Which of 9 crystals that contain iron has a volume per atom of 19.601 Å³, within 0.300 Å³? We calculate the volume per atom with r2SCAN in VASP 6.6.1, one candidate at a time. The mean atomic mass is already known for every candidate. Here it is:

| candidate | mean atomic mass (u) |
|---|---|
| FeSnPb (Ima2) | 127.3 |
| LaFeGe3 (I4mm) | 82.5 |
| FeSn2 (I4/mcm) | 97.8 |
| Sr2FeRuO6 (Fm-3m) | 42.8 |
| FeB (Cmcm) | 33.3 |
| FeCo2Si6 (P-3m1) | 38.0 |
| SrLaFe2O5 (P4/mmm) | 46.5 |
| Fe3PdN (Pm-3m) | 57.6 |
| FePO4 (P3_121) | 25.1 |

Earlier results give us a rule of thumb for crystals that contain iron. When the mean atomic mass is higher, the volume per atom is mostly larger too. This guides which candidate we try.

1. First candidate: SrLaFe2O5. Its volume per atom is 13.050 Å³.
2. This is too low, so we go to a crystal with a higher mean atomic mass. That is FeSn2, with 97.8 u. Its result is 19.395 Å³.

So the search ends here, after two runs. This is the crystal we wanted.